Crystals that contain hafnium selected by their formation energy

Using PBE in Quantum ESPRESSO, we calculate the formation energy of 13 crystals that contain hafnium one at a time until one reaches -0.666 eV/atom, within 0.100 eV/atom. As a starting point, the following table gives the mean nearest-neighbour distance of each candidate, taken from earlier calculations.

\begin{tabular}{lr}
\hline
candidate & mean nearest-neighbour distance (Å) \\
\hline
HfTiAlCuO6 (R3) & 1.934 \\
Sc2ZrHfO7 (Cmc2\_1) & 2.030 \\
Hf2Nb3 (Fmmm) & 2.835 \\
Hf2Ti2CN3 (R3m) & 2.199 \\
ZrHf3N4 (Imm2) & 2.271 \\
HfTaWC3 (I4mm) & 2.228 \\
HfSiGe3SnAs8 (Pm) & 2.479 \\
Hf3C2N (Immm) & 2.300 \\
HfCoNiSi2 (I-4m2) & 2.382 \\
HfWN2 (Imm2) & 2.213 \\
HfTiV2O8 (Pm) & 1.828 \\
HfB2 (P6/mmm) & 2.050 \\
HfS2O6 (Pa-3) & 1.612 \\
\hline
\end{tabular}

Earlier results give a useful pointer here: among crystals that contain hafnium, those with a larger mean nearest-neighbour distance tend, in most cases, to have a higher formation energy as well. For ZrHf3N4, the first candidate, the calculated formation energy is -1.705 eV/atom. That falls short of the target, which points to a larger mean nearest-neighbour distance. The next candidate is HfSiGe3SnAs8 (2.479 Å), and it yields 0.085 eV/atom. Fitting a straight line to the last two results places the target at a mean nearest-neighbour distance of about 2.392 Å. Among those left, HfCoNiSi2 with 2.382 Å comes closest, and the calculation returns -0.720 eV/atom. Since this result falls within the tolerance, this is the crystal that was sought, found after three runs.